## Target mean nearest-neighbour distance for ScInCdO4 (R3m): search over biaxial strain in the (11-20) plane

The biaxial strain in the (11-20) plane is sought at which ScInCdO4 (R3m) has a mean nearest-neighbour distance of 2.1265 Å, to within 0.0010 Å. The mean nearest-neighbour distance is calculated with PBE using CP2K. Calculations are available only at the following settings: -3, -2, -1 and 0 %.

At 0 %, the first run yields 2.1378 Å. It is known that stretching a crystal usually moves its atoms apart. As the value was too high, the search moved to -1 %, and the result was 2.1326 Å. Linear estimation from the last two runs places the target near -2.2 %. The closest available setting, -2 %, gives 2.1263 Å. This meets the target within the tolerance. In total, three runs were needed.

Table of all runs, listed in the order in which they were carried out:

```
strain (%)  mean nearest-neighbour distance (Å)
0                                        2.1378
-1                                       2.1326
-2                                       2.1263
```